Using PBEsol in GPAW 26.7.0, I compute the band gap of one candidate after another among 10 crystals that contain gallium until one is at 3.1 eV to within 0.1 eV.

For each candidate I already have the mean atomic mass:

```
candidate,structure,mean atomic mass (u)
SrGa2S4,Cccm,50.76
Al2GaInSe2S4,Pm,52.47
Ga3Pb2S2,R-3m,98.24
MnGa2Co,P4/mmm,63.33
NaGaS2,I4/mcm,39.21
Ga6SbAs5,Cm,76.23
Ga5InAs3P3,Pm,65.09
Al5GaN6,Pm,24.06
Ga2InCu3Se3S3,P31m,64.83
AlGaIn2Se6,R3,80.02
```

For crystals that contain gallium, earlier results suggest that when the mean atomic mass is higher, the band gap is mostly smaller. That guides my next pick. I started with Al2GaInSe2S4 and got 0.7 eV. Too low. I moved to Al5GaN6, whose mean atomic mass is lower (24.06 u), and got 3.1 eV. Close enough to 3.1 eV. This is the one.